Using pressure to adjust the maximum atomic spin moment of CoBiSO2 (Pmm2)

Calculations with rev-vdW-DF2 in VASP 6.6.1 are used to answer one question: at which pressure does CoBiSO2 (Pmm2) reach a maximum atomic spin moment of 1.664 μB, within 0.010 μB? Only a fixed set of settings can be run: 0, 1.5, 3 and 4.5 GPa.

We start at 0 GPa. The result is 1.796 μB. The first setting tried was the outermost one available. The value it produced was too high. Only one direction is left open. The next run uses 1.5 GPa and returns 1.716 μB. Drawing a straight line through the last two results, we expect the target near 2.5 GPa. We run at 3 GPa, the closest setting available, and obtain 1.663 μB. That is close enough to 1.664 μB, and we can stop here.